## Finding a crystal with a specified transverse speed of sound among crystals that contain tellurium

A transverse speed of sound of 1.9 km/s, with a tolerance of 0.1 km/s, is to be found among 13 crystals that contain tellurium. Each candidate is calculated separately with r2SCAN in the unnamed code. Values of volume per atom known from earlier calculations are listed below for each candidate:

```
candidate	structure	volume per atom (Å³)
InAgTeSe	P1	25.0
NaAgTe	P4/nmm	25.6
RuTeSe	Pmn2_1	20.8
In4Cu4Te3SeS4	P1	24.8
InCuTe2	I-42d	30.3
CdPb3Te4	Pm-3m	33.2
Zn5HgTe5S	P3m1	28.1
GaInCdTe4	I-4	34.3
Sn4TeSe2S5	Cm	26.0
MgZnHgTe3	P3m1	32.6
InAgTeSe	Pmm2	31.0
HgZnTe2	P-4m2	31.8
Zr2TeSO2	P2_1	17.2
```

Since earlier results for crystals that contain tellurium show that a lower transverse speed of sound is mostly found together with a larger volume per atom, the candidates were chosen accordingly.

Starting with CdPb3Te4, a value of 1.7 km/s is found.

To bring the result up, HgZnTe2 was tried, having a smaller volume per atom of 31.8 Å³. It gives 1.6 km/s.

Against expectation from volume per atom, the result for HgZnTe2 is further off. Thus volume per atom is not all that counts, and the search proceeds. As the result is below the target, Zn5HgTe5S was chosen next for its smaller volume per atom (28.1 Å³). This gives 1.9 km/s.

With the target of 1.9 km/s matched within tolerance, the search ends at this crystal after three runs.